### Finding the number of layers that gives MoTe2 (P6_3/mmc) the wanted minimum direct gap

Let's find which number of layers brings the minimum direct gap of MoTe2 (P6_3/mmc) to 1.52 eV, within 0.01 eV. The calculations use GLLB-SC in GPAW 26.7.0. The structures weren't relaxed again. They had been relaxed with rev-vdW-DF2 before. Runs exist for 1, 2, 3 and 4 layers. Those are the only settings we can pick from.

Our first setting is 4 layers, and it gives 1.42 eV. So the opening run was at the edge of the range, and it gave too low a value. There is no room to go further out, which means every remaining candidate is on one side. We take 2 layers next and get 1.52 eV. That is within the tolerance, so the search ends here, after two runs.